# Finding the right effective hole mass among single layers

We have 11 single layers to choose from. We want one with an effective hole mass of 0.67 mₑ, give or take 0.08 mₑ. Each candidate is calculated in turn with SCAN in VASP. The structures used here come from an earlier relaxation with r2SCAN+D3(BJ). The table below lists the band gap for every candidate, taken from earlier calculations.

\begin{tabular}{lr}
\hline
candidate & band gap (eV) \\
\hline
W2MoS6 & 1.8 \\
WS2 & 1.9 \\
HgPbTe2 & 0.4 \\
GeSn2Se6 & 0.6 \\
CdMoTeO6 & 3.5 \\
ZrHf2TiBr4N4 & 1.8 \\
HfPt2S6 & 1.9 \\
ZnCdBr2Cl2 & 4.2 \\
BiSb3Te2Se4 & 1.0 \\
Sn4Se7S & 1.1 \\
Bi2Sb2Te5S & 0.7 \\
\hline
\end{tabular}

We can lean on earlier results for single layers. In those, crystals with a larger band gap mostly had a larger effective hole mass. The choice follows this trend.

First candidate: GeSn2Se6. Its effective hole mass is 0.38 mₑ. We are below the target. So we look for a larger band gap. BiSb3Te2Se4, at 1.0 eV, gives 0.70 mₑ. So the search ends here, after two runs. This is the crystal we wanted.